This entry records a search over strain along [010] under uniaxial stress for Ge2Sn2TeSe3 (Pm). The target is a band gap of 0.266 eV, within 0.007 eV, and each run is a rev-vdW-DF2 calculation in VASP. The available runs cover -0.8, 0, +0.8 and +1.6 % and nothing in between.

Starting at +1.6 %, I obtain 0.402 eV. My first run used a setting at one end of the available range, and the value came out too high. That left only the settings on one side. I ran 0 % next, and it gave 0.321 eV.

A straight line through the last two runs reaches the target at about −1.09 %. The nearest setting available is −0.8 %, which gives 0.266 eV. This lies close enough to the target of 0.266 eV, and I stopped after three runs.